**Target volume per atom for In2AsP (P-4m2): search over biaxial strain in the (001) plane**

Task: find the biaxial strain in the (001) plane at which the volume per atom of In2AsP (P-4m2) reaches 26.79 Å³, within 0.06 Å³. Each run calculates the volume per atom with r2SCAN in the unnamed plane-wave code. Each run must use one of the following settings: -2.4, -1.2, 0, +1.2 and +2.4 %.

The first run, at 0 %, gives 27.09 Å³. The current value is too high. Since stretching a crystal usually gives it more volume, the next run uses -1.2 %, which gives 26.78 Å³.

This meets the target 26.79 Å³ within the tolerance. The search ends here, after two runs. Interpolated setting for exactly 26.79 Å³: about -1.16 %.